The target is an effective hole mass of 2.61 mₑ, within 0.10 mₑ, among 10 crystals that contain magnesium. Calculations with SCAN in VASP were done for one candidate at a time. Prior to the calculations reported here, each structure was relaxed with PBEsol. Values of the band gap from earlier calculations are available for all the candidates and are listed in the table.

| candidate | structure | band gap (eV) |
|---|---|---|
| MgZnGe2O4 | P3m1 | 0.678 |
| MgPbTeSe | R3m | 0.694 |
| Mg2TiGeO6 | R3 | 3.710 |
| Mg2SiO4 | P-3m1 | 5.467 |
| Mg2GeO4 | P-3m1 | 4.035 |
| MgZn4Te2Se3 | R3m | 1.198 |
| Mg3Zn2O5 | R-3m | 3.031 |
| Mg2Pb3SeS4 | R3m | 0.515 |
| Mg2TiO4 | P-3m1 | 4.901 |
| Mg2SnO4 | P-3m1 | 2.548 |

The choice of candidates was guided by earlier results for crystals that contain magnesium, in which a larger band gap is mostly accompanied by a larger effective hole mass.

The search started with Mg2TiGeO6, giving an effective hole mass of 1.57 mₑ. The result falls short of the target, so Mg2TiO4 was chosen for its larger band gap (4.901 eV). It gives 2.58 mₑ. Since this is within the tolerance, the search ended here with the crystal that was being looked for, having needed two runs.